The aim is to find the pressure at which the lattice parameter c of ZrNCl (R-3m) reaches 26.10 Å, to within 0.08 Å. The lattice parameter c is calculated with PET-OMat-S+D3(BJ) in UPET 0.3.1. Calculations are available only at the following settings: 0, 1.5, 3, 4.5 and 6 GPa.

At 0 GPa, the first run yields 27.50 Å. Because pressure usually shortens the lattice parameters, a value that is too high points the search towards 1.5 GPa, where the result is 26.85 Å.

Drawing a straight line through the last two results gives about 3.2 GPa for the target. The run is made at 3 GPa, the nearest available setting, and yields 26.42 Å. A straight line through the last two runs reaches the target at about 4.1 GPa. The nearest available setting is 4.5 GPa, which gives 26.10 Å. With 26.10 Å at 4.5 GPa, the target is reached.